## Search over strain along [001] under uniaxial stress for a target minimum optical phonon frequency of PbS (rock salt)

Runs with LDA in VASP were carried out on PbS (rock salt) to find the strain along [001] under uniaxial stress that gives a minimum optical phonon frequency of 50 cm⁻¹, within 2 cm⁻¹. The runs are limited to -1.5, -0.75, +0.75 and +1.5 %, and no other settings can be calculated.

A first run was made at −0.75 %, giving 79 cm⁻¹. This value is too high, and from a single run the direction of the correction cannot be told, so a second run was made at +1.5 %. It gave 49 cm⁻¹. This agrees with the target of 50 cm⁻¹ within the tolerance. The search is therefore completed, after two runs. The setting that would give exactly 50 cm⁻¹ is estimated at about +1.425 % by interpolation between the runs.